### Tuning the band gap of CdS (wurtzite): a search over thickness of a film with (10-10) faces

The band gap of CdS (wurtzite) is calculated at several values of thickness of a film with (10-10) faces with PBE in VASP 6.6.1, until it reaches 1.682 eV to within 0.030 eV. Structural relaxation was carried out separately, with PBEsol, before these values were calculated. Runs can be carried out at 3.6, 7.2, 10.7 and 14.3 Å, and nowhere in between.

The initial calculation, at 3.6 Å, returns 2.023 eV. With the first result too high at an end of the range, only one side of the settings was left to try. Setting 10.7 Å came next and yielded 1.527 eV. The results at 3.6 Å and 10.7 Å bracket the target. A run at 7.2 Å, which lies between them, gives 1.669 eV. The result is within the tolerance, and no further runs are needed.